Among 8 films that contain sulfur, the search looks for an electron affinity of 1.60 eV, within 0.09 eV. Each candidate receives its own calculation with AM05 in SIESTA. A separate method, r2SCAN, supplies the relaxed crystal structures used here.

Earlier calculations give the band gap of each candidate, as the following table lists.

\begin{tabular}{lrrr}
\hline
candidate & crystal structure & film & band gap (eV) \\
\hline
CdPbTeS(11-20) & R3m & 8.4 Å & 1.242 \\
Zn2Cd3Se2S3(11-20) & R3m & 8.1 Å & 1.953 \\
AlGaS3(001) & C2/m & 20.3 Å & 1.521 \\
Cd5SeS4(11-20) & R3m & 4.2 Å & 2.388 \\
Zn3SO2(110) & Cmc2\_1 & 5.1 Å & 2.254 \\
SrS(001) & rock salt & 14.9 Å & 2.539 \\
Lu2S3(0001) & R-3c & 6.0 Å & 1.958 \\
Cd4TeS3(11-20) & R-3m & 7.8 Å & 0.372 \\
\hline
\end{tabular}

In earlier results for films that contain sulfur, the electron affinity is mostly smaller when the band gap is larger. The candidates are chosen with this in mind.

A calculation for Lu2S3(0001), the first candidate, gives an electron affinity of 2.45 eV. The result exceeds the target. The search moves to a larger band gap and takes SrS(001) (2.539 eV), which gives 1.64 eV. With this match, the search concludes after two runs.